TiSiSn2O8 (P3m1): steering its lattice parameter c with the pressure

At which pressure does the lattice parameter c of TiSiSn2O8 (P3m1) reach 9.7347 Å, to within 0.0050 Å? Calculations with PBEsol in the unnamed plane-wave code answer the question. The available runs cover 0, 1, 2, 3 and 4 GPa and nothing in between.

A first run at 4 GPa returns 9.6647 Å. So far the result is too low, and pressure usually shortens the lattice parameters. That points the search toward 3 GPa, where the value becomes 9.6868 Å. Drawing a straight line through the last two points puts the target near 0.8 GPa. The closest setting we can use is 1 GPa, and it yields 9.7358 Å. With the target reached within the tolerance, no further runs are needed. In total the search took three runs.